At which share of Sc replaced by Mn does the mean nearest-neighbour distance of ScS (rock salt) reach 2.57 Å, give or take 0.01 Å? Calculations with PBEsol in VASP can answer that. Runs are possible at 0, 33.3, 66.7 and 100 %, and at no other settings.

The first run, at 33.3 %, gives 2.54 Å.
It is too low so far, but one run alone cannot tell us which way to move. A second run at 0 % gives 2.57 Å.
That is close enough, and the search ends.